### The transverse speed of sound across crystals of space group C2 that contain oxygen: a search for a set value

Which of 8 crystals of space group C2 that contain oxygen has a transverse speed of sound of 3.4 km/s, within 0.1 km/s, is determined by calculating the transverse speed of sound of one candidate at a time with MACE-MPA-0+D3(BJ) in MACE. Earlier calculations give the following values of volume per atom for the candidates.

| candidate | volume per atom (Å³) |
|---|---|
| SiSn2PbO8 | 13.8 |
| LaScSi2O7 | 12.8 |
| Zr3Hf3Si2O16 | 10.8 |
| Al3As2PO12 | 13.6 |
| Si2GeO6 | 13.0 |
| Si3SnO8 | 15.1 |
| CdGe2SnO7 | 13.1 |
| Lu4S5O | 21.0 |

Among crystals of space group C2 that contain oxygen, a larger volume per atom has in earlier results mostly gone with a lower transverse speed of sound, and the choice is made accordingly.

LaScSi2O7 is calculated first. Its transverse speed of sound is 3.8 km/s.

This is above the target, so a crystal with a larger volume per atom is taken next: Si3SnO8, with a volume per atom of 15.1 Å³. It gives 2.8 km/s.

The last two results, taken on a straight line, reach the target at a volume per atom of approximately 13.7 Å³. The candidate closest to this value is Al3As2PO12 (13.6 Å³), for which the result is 3.0 km/s.

This is below the target, so a crystal with a smaller volume per atom is taken next: Si2GeO6, with a volume per atom of 13.0 Å³. It gives 3.5 km/s.

This lies within the tolerance, which identifies this crystal as the one sought.